# The formation energy of crystals that contain mercury and the search for a target value

Among 10 crystals that contain mercury, which one has a formation energy of -0.27 eV/atom to within 0.04 eV/atom? We calculate the formation energy with r2SCAN+D3(BJ) in VASP 6.6.1, taking one candidate at a time. Earlier calculations provide the volume per atom of every candidate. These values are collected in the following table.

```
candidate   structure  volume per atom (Å³)
HgO            P3_121                 16.22
CaHg2SnO5        P3m1                 13.17
K2Hg3Si2S8         C2                 24.92
HgCl2        fluorite                 23.80
HgF          wurtzite                 17.15
HgO            P3_221                 16.21
Hg4Se3S           P-1                 26.78
BaHg2SnO5        P3m1                 14.42
HgI         rock salt                 33.17
HgF            I4/mmm                 18.03
```

Among crystals that contain mercury, a larger volume per atom mostly goes with a higher formation energy, as earlier results show. This tells us which candidates to try first.

1. Starting with K2Hg3Si2S8, we obtain a formation energy of -0.85 eV/atom.
2. Since the value is too low, we choose HgI, which has a larger volume per atom of 33.17 Å³. The calculation yields -0.27 eV/atom.

This value lies within the tolerance of the target, so this crystal is the one we were looking for.